### Search for a specified isotopically pure lattice thermal conductivity at 300 K in crystals that contain oxygen

The aim is to find, among 14 crystals that contain oxygen, one whose isotopically pure lattice thermal conductivity at 300 K equals 8.2 W/(m K) within 1.0 W/(m K). Candidates are calculated one at a time with PBEsol, using VASP. Earlier calculations provide the Debye temperature of each candidate, listed as follows.

```
candidate,structure,elastic Debye temperature (K)
BaSb2O6,P-31m,362.24
LaYO3,P3m1,346.72
NbAlO4,I-4m2,576.04
ScGaIn2O6,P-6m2,483.39
CdAl2O4,spinel,557.88
LiAlGeO4,I-4,462.45
MgCdO2,Pmmn,503.57
AlInO3,R32,589.66
Al2O3,C2/m,838.92
LuBi2IO4,P4/mmm,276.37
BeO,P4_2/mnm,1139.92
Sr2CaO3,P-3m1,489.28
ScInO3,R32,508.66
ZrHfSi2O8,I-4m2,643.19
```

Earlier results for crystals that contain oxygen show that those with a higher Debye temperature mostly have a higher isotopically pure lattice thermal conductivity at 300 K. This guides the choice of candidates.

The first candidate is ZrHfSi2O8, with a calculated isotopically pure lattice thermal conductivity at 300 K of 16.7 W/(m K).

To lower the result, we select AlInO3, with a lower Debye temperature of 589.66 K. Its value is 8.6 W/(m K).

This crystal meets the target, and no further candidates are examined.